### Tuning the mean nearest-neighbour distance of Ga4C (P-43m) by pressure

The question is which pressure brings the mean nearest-neighbour distance of Ga4C (P-43m) to 1.9973 Å, within 0.0020 Å. Each run uses PET-OMAD-S in UPET. The search is limited to runs at 0, 2, 4, 6 and 8 GPa.

At 0 GPa, the result is 2.0187 Å. So far the result is too high, and pressure usually brings the atoms closer together. The search therefore moves to 4 GPa: 1.9968 Å. That is close enough to 1.9973 Å, within tolerance, so no further run is made. Interpolating between runs puts exactly 1.9973 Å at about 3.91 GPa.